The task is to find the pressure at which Na4IrRuO6 (C2) has a lattice parameter c of 5.54 Å, to within 0.01 Å. The calculations use MACE-MPA-0 in MACE 0.3.16. Only 0, 2, 4 and 6 GPa can be chosen as settings for a run.

We start at 2 GPa and obtain 5.58 Å. The current value is too high, and since pressure usually shortens the lattice parameters, we choose 6 GPa for the next run. It yields 5.48 Å. The linear estimate from the two latest results is about 3.6 GPa. The closest setting to that is 4 GPa, which gives 5.53 Å. This is close enough to 5.54 Å, so the search is complete after three runs.